The task for W2MoSi6 (C222) is to find the strain along [100] under uniaxial stress that brings its volume per atom to 13.39 Å³, within 0.01 Å³, using PBEsol calculations in GPAW. Available settings for the runs: -1.5, -0.75, 0, +0.75 and +1.5 %, and no others.

Starting point 0 % yields 13.33 Å³. Because stretching a crystal usually gives it more volume, a value that is too low means stepping toward +0.75 %. Result: 13.39 Å³. Close enough to 13.39 Å³. Done after two runs.